This search covers 13 crystals of space group P2/m. It looks for an effective hole mass of 2.391 mₑ, within 0.050 mₑ. Each run is a PBEsol calculation in VASP for a single candidate. The following table gives the minimum direct gap of the candidates. These values come from earlier calculations.

```
candidate   minimum direct gap (eV)
Y2ScGaN4                       0.42
SrCaMg4Sb4                     0.77
ScAl2GaN4                      1.77
BaCaMg4P4                      1.21
Li7AgO4                        2.53
NaLaMg4As4                     0.83
NaLaMg4Sb4                     0.49
HfSn3O8                        1.56
RbLaMg4As4                     0.93
Sc2AlInN4                      1.43
NaLaMg4P4                      0.92
RbMg4ScAs4                     0.52
NaLaMg4Bi4                     0.48
```

For crystals of space group P2/m, earlier results link the minimum direct gap to the effective hole mass. A larger minimum direct gap mostly means a larger effective hole mass. Candidates are chosen accordingly.

1. The search starts with RbLaMg4As4. The calculated effective hole mass is 0.279 mₑ.
2. Too low. The next pick is Li7AgO4, whose minimum direct gap is larger, at 2.53 eV. It gives 2.381 mₑ.

This crystal is the one sought. The search ends after two runs.